### Setting the strain along [001] under uniaxial stress to match a wanted band gap for Sb2Se3 (Pnma)

The question here is at which strain along [001] under uniaxial stress the band gap of Sb2Se3 (Pnma) reaches 0.720 eV, within 0.007 eV. We answer it with rVV10 calculations in the unnamed code. Calculations are possible at -2, -1, 0, +1 and +2 %, and at no other settings.

Running at 0 % first, we obtain 0.749 eV. That is too high, and one run does not tell us which way to go, so we try −2 % next. It gives 0.671 eV. Drawing a straight line through the last two points puts the target near −0.7 %. We run at −1 %, the closest setting we can use, and get 0.717 eV. This meets the target within the tolerance. The search took three runs in total.